### Which biaxial strain in the (001) plane gives ZnSe (P4/nmm) the desired minimum optical phonon frequency

We seek the biaxial strain in the (001) plane that brings the minimum optical phonon frequency of ZnSe (P4/nmm) to 85.5 cm⁻¹. The tolerance is 0.7 cm⁻¹. Calculations use PBE+D3(BJ) in the unnamed plane-wave code. Calculations are available only at -3, -1.5, 0, +1.5 and +3 %.

A first run at +1.5 % yields 77.4 cm⁻¹. The value lies below the target. A second run, at 0 %, gives 80.6 cm⁻¹ and shows the direction. The last two runs suggest, by a straight line, about -2.3 %. The closest setting we can use is -3 %. It yields 87.6 cm⁻¹. A straight line through the last two runs reaches the target at about -2.1 %. The nearest available setting is -1.5 %. It gives 84.0 cm⁻¹. Between the neighbouring settings -3 % and -1.5 %, the result passes through the target of 85.5 cm⁻¹. Neither setting is within the tolerance. The nearest result is 84.0 cm⁻¹ at -1.5 %. By linear interpolation, the target would be reached at about -2.1 %.